The aim was to find which of 11 single layers had a minimum direct gap of 1.48 eV, within 0.07 eV. The minimum direct gap was calculated for one candidate at a time with rev-vdW-DF2 in VASP.

The mean nearest-neighbour distance of each candidate was known from earlier calculations and is listed below.

| candidate | mean nearest-neighbour distance (Å) |
|---|---|
| MgSn2O3 | 2.115 |
| GaInTeSe | 2.605 |
| HfSn2S6 | 2.567 |
| Ge2PBr | 2.500 |
| Pt2SnSe4S2 | 2.478 |
| ZnPS3 | 2.148 |
| BiSb5Te7Se2 | 2.981 |
| W4Se7S | 2.499 |
| NbSn2BiO6 | 2.076 |
| NbS2Br2 | 2.399 |
| Cd3Br4Cl2 | 2.725 |

Earlier results for single layers showed that those with a larger mean nearest-neighbour distance mostly had a smaller minimum direct gap. This guided the choice of candidates.

The search began with NbSn2BiO6, whose minimum direct gap came out as 2.86 eV.

The value exceeded the target, so the search moved to a larger mean nearest-neighbour distance, taking HfSn2S6 (2.567 Å). It gave 1.46 eV.

With this, the crystal matching 1.48 eV had been found, after two runs.